Which of the sulfur-doped crystals that contain tellurium has the desired change in volume per atom

This section searches 15 sulfur-doped crystals that contain tellurium for one with a change in volume per atom of −1.45 %, to within 0.05 %. Candidates are calculated one at a time with rVV10 in the unnamed plane-wave code.

The distance to the site's neighbours of each candidate, known from earlier calculations, is listed in the table below.

\begin{tabular}{lrrr}
\hline
candidate & crystal structure & defect & mean distance to neighbours (Å) \\
\hline
GeBi2Te4 & R-3m & S-doped, cell of 28 atoms & 2.815 \\
WMo3Te4Se4 & P3m1 & S-doped, cell of 36 atoms & 2.440 \\
HfTe2 & CdI2 type & S-doped, cell of 27 atoms & 2.565 \\
WMoTe4 & P-6m2 & S-doped, cell of 24 atoms & 2.454 \\
As2Te3 & R-3m & S-doped, cell of 35 atoms & 3.159 \\
WMoTe2Se2 & P3m1 & S-doped, cell of 36 atoms & 2.456 \\
Sb2Te2Se & R-3m & S-doped, cell of 65 atoms & 3.026 \\
Bi2Te3 & R-3m & S-doped, cell of 35 atoms & 2.816 \\
SbAs3Te6 & P2\_1/m & S-doped, cell of 40 atoms & 2.700 \\
ZrHfTe2Se2 & P2/m & S-doped, cell of 24 atoms & 2.567 \\
Bi3SbTe5Se & R3m & S-doped, cell of 40 atoms & 2.837 \\
ScGe2SbTe5 & P3m1 & S-doped, cell of 36 atoms & 2.707 \\
Pt5Te2Se8 & P-3m1 & S-doped, cell of 45 atoms & 2.517 \\
VWTe2Se2 & P-6m2 & S-doped, cell of 24 atoms & 2.471 \\
InSiTe3 & P-31m & S-doped, cell of 30 atoms & 2.153 \\
\hline
\end{tabular}

The choice was guided by a trend seen in earlier results for sulfur-doped crystals that contain tellurium, namely that a larger distance to the site's neighbours mostly comes with a larger change in volume per atom. As a starting point, S-doped WMoTe2Se2 is calculated, giving a change in volume per atom of −0.49 %. This is too high, so a crystal with a smaller distance to the site's neighbours is tried next: S-doped InSiTe3, whose distance to the site's neighbours is 2.153 Å. It gives −1.48 %. This crystal therefore meets the target of −1.45 %, and no further candidates need to be examined.